Which of 12 crystals that contain molybdenum has a formation energy of -0.33 eV/atom, within 0.02 eV/atom? The formation energy is calculated with PET-OMAD-S in UPET 0.3.1, one candidate at a time.

Known mean atomic masses of the candidates:

| candidate | structure | mean atomic mass (u) |
|---|---|---|
| NbMo | CsCl type | 94.43 |
| YMo4N5 | P4/mmm | 54.27 |
| PtMo3 | Pm-3n | 120.73 |
| NbMo3N4 | C2/m | 54.60 |
| NbWMo2 | Pm | 117.16 |
| WMo2C3 | P-6m2 | 68.63 |
| TiAlMoC | P-6m2 | 45.70 |
| WMo3Si8 | Immm | 58.03 |
| AgMo | Pmma | 101.91 |
| Mo2AlN | P6_3/mmc | 58.22 |
| HfMoCN | P-3m1 | 75.11 |
| ZrTi2MoSi8 | C222 | 42.30 |

Earlier results for crystals that contain molybdenum show that those with a higher mean atomic mass mostly have a higher formation energy. This guides the choice of candidates.

1. The first candidate is WMo2C3. Its formation energy comes out as -0.23 eV/atom.
2. The last value is too high. Choosing a lower mean atomic mass leads to Mo2AlN, with a mean atomic mass of 58.22 u, which gives -0.33 eV/atom.

Since this value is within the tolerance of the target, the crystal is the one sought, found after two runs.